# Matching a required shear modulus within a set of crystals of two elements

Which of 12 crystals of two elements reaches a shear modulus of 69.69 GPa within 4.00 GPa? I address this with SevenNet-l3i5 calculations in SevenNet, one candidate after another. The table gives the mean nearest-neighbour distance of every candidate, as obtained in earlier calculations.

```
candidate             mean nearest-neighbour distance (Å)
RuSi (P2_13)                                         2.39
IrRu (P-3m1)                                         2.68
InAs (zinc blende)                                   2.68
Mg2Si (antifluorite)                                 2.75
FeSi2 (P4/mmm)                                       2.35
Al5In (C2/m)                                         2.85
TiMo6 (Fmmm)                                         2.72
FePb2 (I4/mcm)                                       2.89
Mn3Pt (Cu3Au type)                                   2.60
SiO2 (rutile)                                        1.78
ZrHf (WC type)                                       3.16
NbPt8 (I4/mmm)                                       2.78
```

I guide the selection by a trend seen in earlier results for crystals of two elements: a larger mean nearest-neighbour distance mostly comes with a lower shear modulus.

For the first candidate, TiMo6, the calculation gives 37.66 GPa. Too low. A crystal with a smaller mean nearest-neighbour distance comes next, namely RuSi at 2.39 Å, which gives 57.76 GPa. A straight line through the last two results puts the target at a mean nearest-neighbour distance of about 2.19 Å. Of the remaining candidates, FeSi2 (2.35 Å) comes closest and gives 61.77 GPa. The value lies below the target, so I select SiO2, with a smaller mean nearest-neighbour distance of 1.78 Å. I find 177.75 GPa. For a target of 69.69 GPa, the results so far narrow the expected mean nearest-neighbour distance to the interval from 1.78 Å to 2.35 Å. None of the untried candidates lies within this interval, and the search therefore ends without a hit. The best result, obtained for FeSi2, was 61.77 GPa.